### Adjusting share of S replaced by Se to reach a chosen lattice parameter a in Zn2CdHgS4 (Pm)

Target: a lattice parameter a of 6.816 Å for Zn2CdHgS4 (Pm), within 0.020 Å. To get there, the share of S replaced by Se is changed and each run is calculated in the unnamed plane-wave code with PBEsol. Calculations are limited to 0, 25, 50, 75 and 100 %.

Beginning with 50 %, the value comes out at 6.984 Å. Since the value is too high and the trend is unknown, a test run follows at 75 %: 7.059 Å. Since the value moved away from the target, 25 % on the opposite side is tried: 6.893 Å. Straight-line estimate: 2 %. The run at 0 %, nearest to it, yields 6.822 Å. This meets the target of 6.816 Å. Search ends.